For a set of 12 crystals that contain niobium, the task is to find one with a formation energy of -0.44 eV/atom, within 0.10 eV/atom. Candidates are calculated one by one with r2SCAN in the unnamed plane-wave code. The mean nearest-neighbour distance of each candidate is known from earlier calculations and is listed in the table below.

| candidate | structure | mean nearest-neighbour distance (Å) |
|---|---|---|
| TiTaNb3Ru5 | Pm | 2.63 |
| BaNb2O6 | P-31m | 2.07 |
| Ta3Nb2 | I4/mmm | 2.86 |
| Ti2TaNbRu4 | Pmmm | 2.67 |
| Rb2TaNbO6 | P4/mmm | 2.18 |
| TaNb3C3 | R3m | 2.20 |
| TaNbW2 | Cmm2 | 2.74 |
| Zr2HfTi2NbN6 | Amm2 | 2.16 |
| Ti6TaNb5Al12 | I4mm | 2.82 |
| ZrTi2NbN4 | P4/mmm | 2.15 |
| TaNbN2 | Pmm2 | 2.22 |
| Li2TaNbO6 | R3 | 1.92 |

The choice was guided by earlier results for crystals that contain niobium, among which those with a larger mean nearest-neighbour distance mostly also have a higher formation energy.

1. Zr2HfTi2NbN6 is calculated first, with a result of -1.77 eV/atom.
2. The value lies below the target. The next candidate, TiTaNb3Ru5, has a larger mean nearest-neighbour distance of 2.63 Å and gives -0.44 eV/atom.

This crystal is therefore the one the search was looking for.